# The pressure at which HfO2 (Pca2_1) reaches a set volume per atom

The target is a volume per atom of 11.36 Å³ for HfO2 (Pca2_1), with a tolerance of 0.01 Å³. The setting varied is the pressure. Each run uses PBE in the unnamed code. Calculations are available only at -2, -1, 0, 0.3, 1.5, 3, 5 and 7.5 GPa.

The starting point is 0 GPa. There the value is 11.41 Å³. A result that is too high calls for a change of setting. The change is chosen because pressure lowers the volume per atom. 1.5 GPa is taken next. It yields 11.33 Å³. Between 0 GPa and 1.5 GPa the value passes the target. The next run is placed at 0.3 GPa. It gives 11.40 Å³. No setting meets the tolerance. The target of 11.36 Å³ falls between the results for 0.3 GPa and 1.5 GPa. These two settings are neighbours. 1.5 GPa comes closest, at 11.33 Å³. Linear interpolation puts the target at about 0.99 GPa.